# Searching crystals of space group Cm that contain phosphorus for a target minimum direct gap

To find which of 10 crystals of space group Cm that contain phosphorus reaches a minimum direct gap of 0.84 eV within 0.06 eV, the candidates are calculated one after another with GPAW at the HSE06@PBE level. The structures had been optimised beforehand with PBEsol, a different method from that of the present calculations. Each candidate's mean atomic mass, known from the outset, is collected in the table that follows.

```
candidate    mean atomic mass (u)
AlGaIn4As5P                  80.1
Al2InAs2P                    58.3
AlB3PN3                      16.6
In2AsP                       83.9
Al2GaSb2P                    66.4
Al2GaIn2P5                   50.8
Al2GaBP4                     32.3
B5P4N                        19.2
Ga4SbAs2P3                   64.3
Al3Ga2InP6                   43.4
```

Earlier results for crystals of space group Cm that contain phosphorus show that those with a higher mean atomic mass mostly have a smaller minimum direct gap, and this trend guided the choice of candidates. Calculated first, In2AsP has a minimum direct gap of 0.76 eV. As the result falls short of the target, the search turns to a crystal with a lower mean atomic mass, namely AlGaIn4As5P (80.1 u), and obtains 0.82 eV. This crystal is therefore the one that was sought, and the search ended there.